Which of the 12 crystals that contain chlorine has a band gap of 7.96 eV, give or take 0.20 eV? I checked one candidate at a time with HSE06@PBE calculations in GPAW 26.7.0. Before these calculations, I relaxed the structures with PBE+D3(BJ). For guidance I had the mean atomic mass of all candidates already, as in this table.

| candidate | structure | mean atomic mass (u) |
|---|---|---|
| ZrCl4 | P2/c | 46.60 |
| YTaBr7Cl | P1 | 86.46 |
| Sb2PI2Cl | Pmc2_1 | 93.96 |
| BaCl2 | Pnma | 69.41 |
| GaInBiCl | P6_3mc | 107.24 |
| BeCl2 | Ibam | 26.64 |
| LiGaCl4 | C2/m | 36.41 |
| AlGaCl6 | C2 | 38.68 |
| SiSnPb2Cl12 | C2 | 61.66 |
| CaCl2 | CdI2 type | 36.99 |
| YTaBr3Cl5 | P1 | 68.68 |
| Nb2BiSbCl16 | C2 | 54.19 |

For crystals that contain chlorine, previous results suggest that the mean atomic mass and the band gap mostly move in opposite directions. Candidates with a higher mean atomic mass should therefore have a smaller band gap, and I chose on that basis. I started with Nb2BiSbCl16, which gave 2.72 eV. That is too low, so the next candidate needed a lower mean atomic mass: BeCl2, with 26.64 u. It gave 7.93 eV. Since this is within the tolerance, this crystal is the answer, found after two runs.